To find the share of Cs replaced by K that brings the volume per atom of CsF (rock salt) to 25.85 Å³ (within 0.40 Å³), I ran a series of r2SCAN calculations in VASP 6.6.1. For this I'm restricted to runs at 0, 25, 50, 75 and 100 %.

I started at 100 % and got 18.78 Å³. A run at one limit of the range gave a value that is too low. The search can only move inward from there. Next comes 75 %, with a result of 21.49 Å³. A straight line through the last two runs reaches the target at about 35 %. The nearest setting I can use is 25 %, which gives 25.58 Å³. This is close enough to 25.85 Å³, so no further runs were needed.